# Tuning ZrSi2SnO8 (Immm) to a target band gap by way of the biaxial strain in the (001) plane

Target: a band gap of 2.455 eV for ZrSi2SnO8 (Immm), within 0.050 eV, to be reached by adjusting the biaxial strain in the (001) plane. Runs use PBEsol in Quantum ESPRESSO. The settings open to us are limited to -4.5, -3, -1.5 and 0 %.

A first calculation at -3 % yields 3.082 eV. Too high, with no direction known from one run. Second run at 0 %: 2.420 eV. This is within the tolerance, so the search ends. By interpolation between the runs, the setting for exactly 2.455 eV is about -0.16 %.